The question is at which biaxial strain in the (0001) plane the density of Zr3Hf2O10 (R-3m) reaches 8.16 g/cm³, within 0.01 g/cm³. Calculations with PBEsol in VASP answer it. The available runs are limited to 0, +1, +2 and +3 %.

The first run, at +3 %, gives 7.97 g/cm³.
So far the value is too low. It is known that stretching a crystal usually lowers its density. The search therefore moves to +1 %, which gives 8.10 g/cm³.
A straight line through the last two points crosses the target at about +0.1 %. The run at 0 %, the nearest setting, gives 8.16 g/cm³.
This meets the target of 8.16 g/cm³ within the tolerance. The search is complete.